Calculations with GFN1-xTB in tblite 0.8.0 are used to find the biaxial strain in the (001) plane that brings the volume per atom of Ru3PbO8 (Cmmm) to 11.526 Å³, within 0.010 Å³. Calculations are available only at the following settings: -1.5, -1, -0.5 and 0 %.

The first run, at 0 %, gives 11.570 Å³. The result is too high, and because stretching a crystal usually gives it more volume, the next setting is -1 %. It yields 11.433 Å³. The last two runs, joined by a straight line, meet the target at about -0.32 %. The run at -0.5 %, the nearest available, gives 11.502 Å³. No available setting meets the target of 11.526 Å³. The results for the neighbouring settings -0.5 % and 0 % bracket it, but neither lies within the tolerance. The closest is -0.5 %, with 11.502 Å³. A straight line between the two results reaches the target at about -0.32 %.